Here the task is to find which biaxial strain in the (001) plane gives Mg10GaTl (C2) a density of 3.30 g/cm³, within 0.01 g/cm³, and LAK calculations in VASP 6.6.1 do the work. Keep in mind, though, that runs are possible at -4.5, -3, -1.5 and 0 % and nowhere in between.

Our opening run at 0 % yields 3.25 g/cm³.

The value so far is too low, and since stretching a crystal usually lowers its density, the next setting to try is -1.5 %, which gives 3.31 g/cm³.

So we have hit the target of 3.30 g/cm³ within the tolerance, and it took two runs in total.